# Search for a mean nearest-neighbour distance target among crystals that contain tantalum

This section searches 13 crystals that contain tantalum for a mean nearest-neighbour distance of 2.134 Å within 0.030 Å, calculating one candidate after another with PBEsol in the unnamed plane-wave code. The mean atomic mass of each candidate, known beforehand, is given in the table.

| candidate | mean atomic mass (u) |
|---|---|
| TaNb3O8 (Cmmm) | 49.0 |
| TiTaN2 (P-3m1) | 64.2 |
| TaVCN (Cm) | 64.5 |
| TaIr3 (Cu3Au type) | 189.4 |
| TiTaCN (P-6m2) | 63.7 |
| TaAl (P-3m1) | 104.0 |
| Hf3Ta3Al2C4 (P3m1) | 98.4 |
| TaCuIr2 (P4/mmm) | 157.2 |
| Ca3Ta2O8 (R-3m) | 46.9 |
| TiTaNb2 (Heusler) | 103.7 |
| HfTa2NbN4 (Pmm2) | 86.2 |
| TaNbBi2O10 (Pm) | 60.8 |
| TaNbRuO6 (C2/m) | 52.3 |

Earlier results for crystals that contain tantalum show that those with a higher mean atomic mass mostly have a larger mean nearest-neighbour distance. This guides the choice of the next candidate.

The first candidate is TaNbBi2O10, with a mean nearest-neighbour distance of 1.956 Å. Too low. Next: Hf3Ta3Al2C4, with a higher mean atomic mass (98.4 u). Result: 2.323 Å. From a straight line through the two latest results, the mean atomic mass sought is about 79.0 u, so HfTa2NbN4, whose mean atomic mass of 86.2 u is nearest among those remaining, is calculated next. It gives 2.210 Å. A straight line through the last two results puts the target at a mean atomic mass of about 78.0 u. Of the crystals left, TaVCN comes nearest, with 64.5 u, and gives 2.124 Å. With this result the crystal matches the target of 2.134 Å within the tolerance, and the search stops.